Our goal is to find, among 8 crystals of space group I4/mmm, a crystal with a basal-plane phonon-limited resistivity at 300 K of 2.4 μΩ cm, to within 0.3 μΩ cm. The basal-plane phonon-limited resistivity at 300 K is calculated with r2SCAN in the unnamed code, one candidate at a time. We start from what earlier calculations tell us about the Drude plasma energy of each candidate:

| candidate | Drude plasma energy (eV) |
|---|---|
| Hf3C2N | 5.787 |
| Ti3C2N | 5.323 |
| Cu2Ag | 8.723 |
| TiTaAl2 | 4.985 |
| InNi3 | 4.300 |
| Ta3Cu2 | 4.571 |
| Zr3C2N | 5.389 |
| Hf2TiC3 | 3.336 |

Among crystals of space group I4/mmm, earlier results show that a higher Drude plasma energy mostly comes with a lower basal-plane phonon-limited resistivity at 300 K. This guides which candidate we try next.

Our first choice is Ti3C2N, and we get 15.0 μΩ cm. The result exceeds the target. The next choice, Cu2Ag, has a higher Drude plasma energy of 8.723 eV and gives 2.5 μΩ cm. So this crystal is the one we wanted, and we are done.